The question for this part of the work was at what strain along [110] under uniaxial stress the mean nearest-neighbour distance of Sr3Ti2O7 (I4/mmm) comes to 2.108 Å, within 0.001 Å. We answered it with rigid-ion Morse calculations in LAMMPS. Only the settings -2.4, -1.6, -0.8 and 0 % were available for runs, and no values between them have been computed.

The first run, at 0 %, gave 2.117 Å. The value obtained so far was too high, and since stretching a crystal usually moves its atoms apart, the search moved to −1.6 %, which gave 2.111 Å. Drawing a straight line through the two most recent results puts the target near −2.40 %. We therefore chose −2.4 %, which is as close as the settings allow, and found 2.108 Å. Since this is within the tolerance, the search was complete.